# Share of Si replaced by Al and the lattice parameter c of Co3NiSi4 (R3)

This section determines the share of Si replaced by Al at which the lattice parameter c of Co3NiSi4 (R3) reaches 7.808 Å, within 0.007 Å, using PET-OMAD-S calculations in UPET. Runs can be carried out at 0, 6.25, 12.5 and 25 %, and at no other setting.

At 0 %, the initial run gives 7.672 Å. The value from the first run, made at the end of the available range, is too low. The search accordingly moves to the settings that remain on one side, beginning with 12.5 %, which gives 7.742 Å. A linear estimate from the last two results places the target near 24.3 %. The closest setting available, 25 %, yields 7.808 Å. The result therefore matches the target of 7.808 Å within the tolerance, and no further runs are needed.

The runs described above are listed below in the order in which they were performed.

<table>
<tr><th>share replaced (%)</th><th>c (Å)</th></tr>
<tr><td>0</td><td>7.672</td></tr>
<tr><td>12.5</td><td>7.742</td></tr>
<tr><td>25</td><td>7.808</td></tr>
</table>